We want the biaxial strain in the (0001) plane at which ScFeBi2O6 (R3) has a band gap of 1.049 eV, to within 0.003 eV, and we find it with PBE calculations in GPAW. The choice is limited to the settings that can actually be calculated, namely -2, -1, 0, +1 and +2 %.

The first run, at 0 %, gives 1.034 eV. Since the result falls short and one run says nothing about the direction, we try -1 %, which gives 1.009 eV. A linear estimate from the last two runs points to about +0.6 %. The nearest setting we can use is +1 %, and it gives 1.049 eV. That is within the tolerance, so the search ends here after three runs.